What we set out to find was the biaxial strain in the (100) plane that brought the density of TiSnPb2O6 (Pmm2) to 8.32 g/cm³ within 0.02 g/cm³, using PBEsol calculations in VASP. Only the settings -1, 0, +1 and +2 % are admissible for the calculations.

We started at 0 % and got 8.55 g/cm³.

Since stretching a crystal usually lowers its density, and our value was too high, we went to +1 % next. It came out at 8.44 g/cm³.

Joining the last two results with a straight line pointed to about +2.1 % for the target. The run at +2 %, the nearest available setting, gave 8.33 g/cm³.

That landed within the tolerance, which ended the search.